The biaxial strain in the (010) plane at which ZnCd2C3N6 (C2/m) reaches a target static permittivity

For ZnCd2C3N6 (C2/m), we search for the biaxial strain in the (010) plane that gives a static permittivity of 13.51 within 0.30. The calculations use PBEsol in the unnamed code. The available settings are -1, 0, +1 and +2 %, and no others.

The first run, at 0 %, gives 14.19. To find the direction from a value that is too high, we add a run at +1 %, which yields 15.63. The result moves away from the target. A run on the other side, at -1 %, gives 13.34. The result meets the target within the tolerance, and the search stops after three runs. The runs, interpolated, give about -0.80 % for exactly 13.51.